Finding the biaxial strain in the (010) plane that gives KLaPdO3 (C2/m) a chosen band gap

The aim here is to find the biaxial strain in the (010) plane at which the band gap of KLaPdO3 (C2/m) reaches 0.34 eV, to within 0.01 eV. This was done with calculations using PBE in VASP 6.6.1. It should be said that runs could only be carried out at -1.6, -0.8, 0, +0.8 and +1.6 %, and no intermediate settings were considered.

The first run, at -1.6 %, gives 0.28 eV.

The first run used the setting at one end of the available range, and the value it gave was too low. This meant that only the settings on one side of it were left to try, so the next run used 0 %, which gave 0.34 eV. The result is within the tolerance of the target, so the search finished after two runs.